At which pressure does the density of AlTl3 (P-6m2) come to 10.050 g/cm³, within 0.030 g/cm³? We answer this with calculations using PBE in GPAW. The settings available for the runs were 0, 0.5, 1 and 2 GPa, and no others.

We start at 0 GPa, which gives 9.465 g/cm³. The value so far is too low. Since pressure raises the density, the next setting should lie on the side that corrects this, so we try 1 GPa, which gives 9.767 g/cm³. From the last two runs, a linear estimate gives about 1.94 GPa. We take the nearest available setting, 2 GPa, and obtain 10.032 g/cm³. Since the result now agrees with the target within the tolerance, no further runs are needed.